### Using the biaxial strain in the (001) plane to bring the in-plane stress of PbZrO3 (Amm2) to a wanted value

The task in this exercise is to find the biaxial strain in the (001) plane that brings the in-plane stress of PbZrO3 (Amm2) to 2.1 GPa, to within 0.4 GPa, using PBEsol as implemented in SIESTA. Calculations are available only at the following settings: -1.6, -0.8, +0.8 and +1.6 %.

At +1.6 %, the first result is 4.1 GPa. So far the result is too high. We know that more stretching needs more tensile stress. Following that, the next run uses -0.8 % and yields -2.3 GPa.

Drawing a straight line through the last two points gives an estimate of about +0.85 %. We run the nearest setting, +0.8 %, and get 2.1 GPa. That value lies close enough to the target of 2.1 GPa, and the search stops after three runs.